**Which biaxial strain in its plane yields the wanted film height in NbWS4 (single layer)**

At what biaxial strain in its plane does the film height of NbWS4 (single layer) reach 3.103 Å, within 0.005 Å? Calculations with GFN1-xTB in tblite 0.8.0 answer this. Only 0, +1.2, +2.4 and +3.6 % are open to calculation.

The first setting tried is +3.6 %. It yields 3.073 Å. The value from the first run is too low. That run used an extreme setting, so every remaining setting lies on one side. We try +1.2 % next and get 3.138 Å.

Assuming a straight line through the last two runs, the target falls at about +2.5 %. The nearest setting, +2.4 %, gives 3.105 Å. Close enough to the target of 3.103 Å. The search ends after three runs.